We want the volume per atom of La2MgSiO6 (R-3) to come to 10.94 Å³, within 0.03 Å³, and ask which biaxial strain in the (0001) plane achieves this. The answer comes from PET-OMat-S calculations in UPET 0.3.1. Only the settings -3.6, -2.4, -1.2 and 0 % are open to calculation, and no values in between can be tried.

The search opens with a run at 0 %, which gives 11.33 Å³. So far the value is too high. Physics gives a clear hint here: stretching a crystal usually gives it more volume. Following that hint, we move to -1.2 % and obtain 11.14 Å³. Drawing a straight line through the last two results, we expect the target at roughly -2.5 %. We run at -2.4 %, the closest available setting, and obtain 10.96 Å³. The run at -2.4 %, with 10.96 Å³, meets the target, and we stop after three runs.

To keep track of the procedure, the table below shows every run in turn, from the first to the last.

```
strain (%)  volume per atom (Å³)
0                          11.33
-1.2                       11.14
-2.4                       10.96
```